We have 10 single layers and want the one whose electron affinity is 4.944 eV, give or take 0.040 eV. Using r2SCAN in GPAW 26.7.0, we compute the electron affinity candidate by candidate. For the structures, we relied on a prior relaxation with PBE.

Here is the band gap for each candidate, taken from earlier calculations.

| candidate | band gap (eV) |
|---|---|
| CrI2Cl | 1.662 |
| ZrS2 | 1.528 |
| Bi2Se2S | 1.204 |
| Cu2ReBr6 | 0.933 |
| ZrPtS4 | 1.037 |
| HfS2 | 1.655 |
| ZrHf2S6 | 1.593 |
| Bi2Te3 | 1.236 |
| TiS2 | 0.274 |
| GaTe | 1.721 |

The choice is guided by earlier results for single layers, in which those with a larger band gap mostly have a smaller electron affinity. Our first calculation, for GaTe, gives 3.832 eV. The value is too low. Going to a smaller band gap, the next candidate is Cu2ReBr6 at 0.933 eV, giving 4.945 eV. Close enough to 4.944 eV. This crystal is the one we were after.